# The in-plane stress of AlGa2As2P (P3m1) and the biaxial strain in the (0001) plane needed to hit the target

I wanted to find the biaxial strain in the (0001) plane at which AlGa2As2P (P3m1) has an in-plane stress of 0.9 GPa (tolerance 0.2 GPa), so I ran MACE 0.3.16 with MACE-MPA-0 at several settings. Of all the settings, only -1, -0.5, +0.5 and +1 % are open to me for runs.

I began with -1 %, which gave -1.7 GPa. The last result was too low, and since more stretching needs more tensile stress, +0.5 % was the sensible next setting. That run gave 0.8 GPa. This meets the target of 0.9 GPa within the tolerance, and I ended the search after two runs.